### Screening of crystals that contain zinc for minimum direct gap

Calculations with PBE in SIESTA are used to search 14 crystals that contain zinc for a minimum direct gap of 4.15 eV, within 0.20 eV. One candidate is calculated at a time. Structural relaxation was carried out in advance with PBEsol, not with the method used for the values reported here.

The mean atomic masses of the candidates are known beforehand and are tabulated below.

```
candidate   structure  mean atomic mass (u)
Mg2Zn3CdO6         R3                  37.8
MgZnO2           R-3m                  30.4
MgZn5O6          P3m1                  37.3
MgZnHF3          Cmcm                  24.6
ZnCdSb2O7        Imma                  48.5
K4ZnP2           R-3m                  40.5
MgZnAl4O8       F-43m                  23.3
Zn3Hg2SeS4        R3m                  80.5
MgZn2CdSe4       Amm2                  72.9
LiZnPO4          Pnma                  23.9
ZnCdGePbO6         R3                  55.4
InGaZnO4          R3m                  44.8
Mg6ZnO7          C2/m                  23.1
MgZnGe2O4        P3m1                  37.4
```

Within crystals that contain zinc, earlier results show a smaller minimum direct gap for most of those with a higher mean atomic mass. This serves as a guide in choosing among the candidates.

1. The first candidate is K4ZnP2, whose minimum direct gap comes out as 1.17 eV.
2. With the result too low, a candidate with a lower mean atomic mass is selected, namely Mg6ZnO7 at 23.1 u. It yields 4.10 eV.

This is the crystal in question, and no further candidates are examined.